We determine, with r2SCAN in VASP 6.6.1, the pressure at which ZnCu2GeSe4 (I-42m) attains a density of 5.58 g/cm³ to within 0.01 g/cm³. Calculations are available only at 0, 0.5, 1 and 2 GPa.

The first run, at 0 GPa, gives 5.54 g/cm³. With the value too low, the next step follows from physics: pressure raises the density. Hence 1 GPa, giving 5.61 g/cm³. From a straight line through the last two points, the target lies near 0.57 GPa. The run at 0.5 GPa, closest to it, yields 5.58 g/cm³. This satisfies the tolerance, and the search is complete after three runs.